The task is to find, among 11 crystals of four elements, a crystal with a band gap of 4.2 eV, give or take 0.2 eV. Calculations with mBJ, carried out in VASP, are made for one candidate after another. The structures used here were not relaxed with the same method but had been relaxed beforehand with PBEsol.

The following table gives the known mean atomic mass of each candidate.

```
candidate           mean atomic mass (u)
Al5GaP3N3 (Cm)                        28
Mg2CdC3N6 (C2/m)                      23
Zn3Hg3Te5Se (P31m)                   126
InCuW2O8 (P2)                         56
Na4Mg2SeS3 (Fmm2)                     32
NaPb2BiO6 (P4mm)                      74
GaInCu2O4 (C2/m)                      47
Zr2TiSiO8 (I-4m2)                     32
TaBi2SbO8 (Cm)                        71
MgCu2GeTe4 (I-4)                      92
Ca12AsP3N4 (Pm)                       35
```

Since earlier results for crystals of four elements show that a higher mean atomic mass mostly goes with a smaller band gap, the mean atomic mass of each candidate serves as a guide in choosing which one to try.

The search begins with NaPb2BiO6, which yields 1.5 eV. Because the last value is too low, the next candidate should have a lower mean atomic mass. Mg2CdC3N6, at 23 u, is chosen and yields 4.3 eV. With that, the search is over, since this crystal matches the target within the tolerance after two runs.